This memo records a search for the biaxial strain in the (100) plane at which WMoSe2S2 (Cm) reaches a density of 7.370 g/cm³, give or take 0.010 g/cm³. All runs use PBE+D3(BJ) in GPAW. The settings open to me are -1, -0.5, 0, +0.5 and +1 %. Nothing in between can be run.

Starting point: 0 %, with a result of 7.491 g/cm³. Status: the value is too high. From physics, stretching a crystal usually lowers its density. I therefore ran +0.5 % next, which returned 7.431 g/cm³. A straight line through the last two runs reaches the target at about +1.01 %. The nearest available setting is +1 %, which gives 7.371 g/cm³. That is within tolerance, so I stopped there.

Below is a summary of each run mentioned so far, kept in the order they were made.

```
strain (%)  density (g/cm³)
0                     7.491
0.5                   7.431
1                     7.371
```